# PbS (rock salt): finding the isotropic strain that gives a chosen band gap

This section determines the isotropic strain at which PbS (rock salt) attains a band gap of 0.37 eV, with a tolerance of 0.02 eV. All runs use PBEsol in the unnamed code. Only the settings -1.5, -1, -0.5, 0, +0.5, +1, +1.5, +2, +2.5 and +3 % can be computed.

We begin at 0 %. The result is 0.19 eV. The result lies below the target. A single run cannot reveal the trend, so the next run is at +0.5 %. The value there is 0.25 eV. The last two runs define a straight line. It meets the target at roughly +1.50 %, so the next run is at +1.5 %. The value is 0.36 eV. The result falls within the tolerance around the target. The search is complete after three runs.